# Search over biaxial strain in the (100) plane for a target volume per atom in AlIn2N3 (Cmc2_1)

Calculations with revPBE+D3(BJ) in SIESTA are used to find the biaxial strain in the (100) plane at which the volume per atom of AlIn2N3 (Cmc2_1) equals 13.706 Å³ to within 0.030 Å³. The available settings are limited to -2.4, -1.6, -0.8 and 0 %, and no runs are possible in between.

Starting at 0 %, the result is 13.771 Å³. Status: the value is too high. It is known that stretching a crystal usually gives it more volume. Setting -1.6 % lies on the side this indicates, and its result is 13.518 Å³. Runs at -1.6 % and 0 % lie on either side of the target. At -0.8 %, in between, the value is 13.642 Å³. No available setting meets the target. Settings -0.8 % and 0 % are adjacent and bracket 13.706 Å³, yet both miss it by more than the tolerance. Closest result: -0.8 %, with 13.642 Å³. A straight line between the two results crosses the target near -0.40 %.